A target electron affinity among films that contain boron

Task: among 15 films that contain boron, find one whose electron affinity is 2.89 eV, within 0.08 eV. The electron affinity comes from r2SCAN calculations in the unnamed plane-wave code, done one at a time. The table below gives the mean nearest-neighbour distance of every candidate, taken from earlier calculations.

| candidate | crystal structure | film | mean nearest-neighbour distance (Å) |
|---|---|---|---|
| AlBN2(010) | Pmc2_1 | 20.1 Å | 1.66 |
| Sr2MgB2O6(100) | C2/m | 11.8 Å | 1.66 |
| BAs(110) | zinc blende | 10.2 Å | 2.04 |
| Ga4BSb2As3(11-20) | R3m | 6.0 Å | 2.39 |
| CaPdBN(100) | P4/nmm | 9.3 Å | 1.83 |
| InBPN(11-20) | P3m1 | 6.8 Å | 1.75 |
| BP(11-20) | wurtzite | 4.7 Å | 1.90 |
| LiGeBO4(100) | I-4 | 6.8 Å | 1.59 |
| YB6(111) | Pm-3m | 4.7 Å | 1.79 |
| InB3Sb2P2(11-20) | R3m | 3.7 Å | 2.07 |
| GaAg2BS4(100) | I-4 | 13.7 Å | 2.13 |
| CuBSe2(110) | I-42d | 3.7 Å | 2.06 |
| InAg2BS4(100) | I-4 | 5.5 Å | 2.13 |
| AlBPN(11-20) | P3m1 | 11.1 Å | 1.72 |
| In2BAs3(100) | Imm2 | 7.8 Å | 2.26 |

In films that contain boron, as earlier results show, the electron affinity mostly rises with the mean nearest-neighbour distance: a larger mean nearest-neighbour distance goes with a larger electron affinity. This guides the search.

1. For a start, LiGeBO4(100) is taken. Its electron affinity is 2.79 eV.
2. The value lies below the target, so the next candidate needs a larger mean nearest-neighbour distance. AlBN2(010), with 1.66 Å, gives 2.85 eV.

That settles it: this is the crystal that was looked for.